A crystal with a density of 3.63 g/cm³ within 0.20 g/cm³ is sought among 10 crystals of two elements. The calculations, performed one candidate at a time, employ rVV10 in the unnamed plane-wave code. The following table gives the known mean atomic mass for all candidates.

```
candidate         mean atomic mass (u)
Mn3Sn (P6_3/mmc)                  70.9
SnO (Pnma)                        67.4
CdI2 (P6_3mc)                    122.1
TiSe2 (R-3m)                      68.6
CaO (rock salt)                   28.0
PbCl2 (P3m1)                      92.7
ScC (rock salt)                   28.5
AuF2 (Pbca)                       78.3
NbTe (P-3m1)                     110.3
FeCl2 (C2/m)                      42.2
```

Among crystals of two elements, previous calculations indicate that a higher mean atomic mass generally accompanies a higher density, and the selection is made accordingly. For the first candidate, TiSe2, the calculation yields 4.92 g/cm³. The result being too high, the search proceeds to ScC, whose mean atomic mass of 28.5 u is lower. It returns 3.64 g/cm³. With this result, the desired crystal has been found after two runs in total.